**Searching sulfur vacancies in crystals that contain sulfur for a crystal of given defect formation energy**

Which of 11 sulfur vacancies in crystals that contain sulfur has a defect formation energy of 3.1 eV, within 0.1 eV? The defect formation energy is computed one candidate at a time with PBE+D3(BJ) in the unnamed plane-wave code.

Each candidate's maximum shift of a host atom, from earlier calculations:

```
candidate     crystal structure                                                                              defect  max. shift of a host atom (Å)
WMoTe2S2                  P-6m2                                                         S vacancy, cell of 23 atoms                            0.0
VWS4                       Amm2  S vacancy (next to 3 V), −3% biaxial strain in the (10-10) plane, cell of 23 atoms                            0.5
HfNb2SnS8                  P3m1                                           S vacancy (site 8 of 8), cell of 47 atoms                            0.7
VMoS4                     P-3m1                                           S vacancy (site 4 of 4), cell of 47 atoms                            0.0
NbWMo2S8                   Imm2                                           S vacancy (site 4 of 4), cell of 23 atoms                            0.1
SiGe2SnSe4S4                 Pm                                 S vacancy (next to 2 Ge and 1 Sn), cell of 23 atoms                            0.8
NbSnS4                     P2/m                                 S vacancy (next to 2 Nb and 1 Sn), cell of 23 atoms                            0.5
Ti2SeS3                    P3m1                                           S vacancy (site 1 of 3), cell of 23 atoms                            0.2
Zr2TeS3                    P3m1                                           S vacancy (site 1 of 3), cell of 23 atoms                            1.0
HfNbS4                    P-3m1                                          S vacancy (next to 3 Hf), cell of 23 atoms                            0.0
Ga3InSe2S2                 P3m1                                          S vacancy (next to 3 Ga), cell of 31 atoms                            0.1
```

The choice uses a trend from earlier results for sulfur vacancies in crystals that contain sulfur: where the maximum shift of a host atom is larger, the defect formation energy is mostly lower.

The S vacancy in HfNb2SnS8 goes first and gives a defect formation energy of 1.7 eV.

As the value fell short of the target, the S vacancy in NbWMo2S8, whose maximum shift of a host atom is smaller at 0.1 Å, was calculated next and gave 3.3 eV.

Joining the last two results by a straight line, the target falls at a maximum shift of a host atom of about 0.2 Å. Next is the S vacancy in Ti2SeS3, at 0.2 Å: 3.1 eV.

That is the one, so no further candidates need to be checked.